## Finding the pressure that gives BeS (zinc blende) a chosen density

This section records a search for the pressure at which the density of BeS (zinc blende) equals 2.423 g/cm³ to within 0.010 g/cm³. All runs used PBEsol in GPAW. The answer has to come from runs at 0, 3, 6, 9 and 12 GPa, as I cannot run at any other setting.

At 0 GPa, the first run gives 2.390 g/cm³. The current value is too low. From physics, pressure raises the density. The next setting is therefore 3 GPa, and there the value is 2.461 g/cm³. I stopped without a setting that matches. The target, 2.423 g/cm³, falls between the results at 0 GPa and 3 GPa, which are adjacent, and neither is close enough. The nearest result belongs to 0 GPa and is 2.390 g/cm³. Joining the two results by a straight line, I estimate that 2.423 g/cm³ would be reached at about 1.4 GPa.